Target: an effective hole mass of 1.166 mₑ, within 0.040 mₑ, among 11 crystals of three elements. Each candidate is calculated separately with PBEsol in GPAW. The candidates and their minimum direct gap, taken from earlier calculations:

| candidate | structure | minimum direct gap (eV) |
|---|---|---|
| ScBO3 | R-3c | 4.3 |
| BeHgS2 | P3m1 | 0.8 |
| HfTiO4 | R-3m | 1.8 |
| SnAsO3 | Fm-3m | 0.9 |
| MgHfO3 | Cmce | 3.4 |
| Ca5TeSe4 | I4/m | 2.3 |
| CdZnS2 | P-4m2 | 1.4 |
| KAgBr2 | P-3m1 | 2.2 |
| RbInH4 | I-4m2 | 3.2 |
| BaMoS4 | I4_1/a | 1.0 |
| Zr3Hf3N8 | R-3m | 0.8 |

For crystals of three elements, earlier results indicate that the effective hole mass is mostly larger when the minimum direct gap is larger. This is used to select candidates. The search begins with HfTiO4, for which the calculated effective hole mass is 0.639 mₑ. The value is below the target. The next candidate, RbInH4, has a larger minimum direct gap (3.2 eV) and gives 0.828 mₑ. Since the result falls short of the target, the search turns to ScBO3, whose minimum direct gap is larger, at 4.3 eV. Its result is 1.638 mₑ. By a linear estimate, the target corresponds to a minimum direct gap of roughly 3.7 eV. Of those left, MgHfO3, at 3.4 eV, is the closest and yields 1.415 mₑ. The closest result was that of MgHfO3, 1.415 mₑ. By the computed values and the search rule, the wanted minimum direct gap lies between 3.2 eV and 3.4 eV. The list of untried candidates contains none in this range, and the search ends here without a match.